Pressure as a control parameter for the density of CsKCr4As4 (C2/m)

The density of CsKCr4As4 (C2/m) was calculated with SIESTA at the PBE level for several values of the pressure, until a value of 5.724 g/cm³ was reached within 0.020 g/cm³. No runs are possible at settings other than 0, 1, 2, 3 and 4 GPa.

The search was started at 3 GPa, where 5.653 g/cm³ was found. The value obtained so far was too low. Since pressure raises the density, the search moved to 4 GPa, which gave 5.734 g/cm³. With this value, the target is reproduced within the tolerance, and the search was terminated. Exactly 5.724 g/cm³ would be reached at approximately 3.88 GPa, as estimated by interpolation between the runs.